## Screening crystals that contain aluminium for a given effective hole mass

The aim is to find which of 8 crystals that contain aluminium has an effective hole mass of 0.461 mₑ, within 0.010 mₑ. The effective hole mass is calculated for one candidate at a time, with LDA in CP2K. Each crystal structure had first been relaxed using PBEsol.

For each candidate, the band gap is available from earlier calculations. The table that follows gives these values.

| candidate | structure | band gap (eV) |
|---|---|---|
| AlGaInN3 | Imm2 | 1.0 |
| Al3In2P5 | R3m | 1.0 |
| GaAlSb2 | Pmc2_1 | 0.4 |
| Al5In2Sb3AsP3 | Cm | 0.5 |
| AlGa2BP4 | P3m1 | 0.6 |
| YScAl3N5 | Cm | 1.3 |
| YAlInN3 | Imm2 | 1.4 |
| Al3InAs4 | Pm | 1.1 |

Earlier results for crystals that contain aluminium point to a relation between band gap and effective hole mass. A larger band gap mostly comes with a larger effective hole mass. The search is guided by this relation. The first candidate is Al5In2Sb3AsP3. Its effective hole mass comes out as 0.293 mₑ. Being below the target, this calls for a candidate with a larger band gap. Al3In2P5, at 1.0 eV, gives 0.281 mₑ. The rule of thumb fails for Al3In2P5, whose result moved away from the target. The band gap does not determine everything. A result that is too low calls for a larger band gap. The candidate YAlInN3 has 1.4 eV. It yields 0.462 mₑ. This crystal is therefore the one that was sought.